## Selecting crystals that contain cadmium by their Young's modulus: a worked example

Which of 14 crystals that contain cadmium has a Young's modulus of 83 GPa, within 4 GPa? The Young's modulus is calculated for one candidate at a time with r2SCAN+rVV10 in the unnamed code.

From earlier calculations, the formation energy of every candidate is already known:

| candidate | structure | formation energy (eV/atom) |
|---|---|---|
| CdSO4 | Pmn2_1 | −1.603 |
| Mg2Zn3CdSe3S3 | P31m | −1.058 |
| MgZnCd2O4 | Amm2 | −1.690 |
| Cd2TeSe | P3m1 | −0.597 |
| Be3CdO4 | I-42m | −2.355 |
| Cd2AsI | P3m1 | −0.393 |
| MgCdH4O4 | C2/m | −1.533 |
| MgZnCd2S2O2 | Amm2 | −1.377 |
| CdPbI4 | P3m1 | −0.982 |
| La2MnCdO6 | R-3 | −2.849 |
| CdI2 | R-3m | −0.980 |
| CdSn2Se2S | P3m1 | −0.522 |
| MgZn3Cd2Se3S3 | P31m | −0.925 |
| CdPbI4 | R-3m | −0.982 |

To decide which candidate to try, we use what is known about crystals that contain cadmium. Earlier results show that those with a higher formation energy mostly have a lower Young's modulus.

1. The first calculation is for La2MnCdO6 and gives 119 GPa.
2. To lower the result, we choose a higher formation energy. The candidate Be3CdO4 (−2.355 eV/atom) gives 218 GPa.
3. The result for Be3CdO4 moved away from the target, against the rule of thumb. So the formation energy does not decide everything. The search continues. To lower the result, we choose a higher formation energy. The candidate Cd2TeSe (−0.597 eV/atom) gives 37 GPa.
4. From the last two results, a straight line points to a formation energy near −1.044 eV/atom. Mg2Zn3CdSe3S3 is nearest among those left, with −1.058 eV/atom, and gives 60 GPa.
5. Linear estimate: a formation energy of about −1.519 eV/atom. Nearest candidate left: MgCdH4O4, with −1.533 eV/atom. Result: 87 GPa.

This result is within the tolerance, so this is the crystal being sought.